Among 12 crystals that contain magnesium, we want one whose elastic constant C12 comes to 150.19 GPa, within 3.00 GPa. Calculations run one candidate at a time with MACE-MPA-0 in MACE.

The table below lists the volume per atom for each candidate, taken from earlier calculations.

```
candidate            volume per atom (Å³)
Ba2Li2Mg2O5 (P-3m1)                13.355
MgZnAl4O8 (F-43m)                   9.734
Mg2Cu3O5 (R3m)                     11.938
MgHgGe2As4 (I-4)                   26.086
MgIn2SbP (P6_3mc)                  26.858
Li6MgCl8 (Fm-3m)                   18.669
MgAu2 (I4/mmm)                     18.245
Mg7Ti (Fm-3m)                      21.925
Mg6TeSeS4 (R3)                     25.516
MgZrAl2O6 (P4/mmm)                  9.737
MgCd4O5 (I-4)                      15.912
MgZnHgS3 (P3m1)                    23.494
```

Earlier results for crystals that contain magnesium show that those with a larger volume per atom mostly have a lower elastic constant C12, which helps choose where to look next.

First up is MgCd4O5, with an elastic constant C12 of 79.38 GPa.

That is too low, so a crystal with a smaller volume per atom is next: MgZnAl4O8, whose volume per atom is 9.734 Å³. It gives 150.11 GPa.

With that, the crystal we were after is found, after two runs.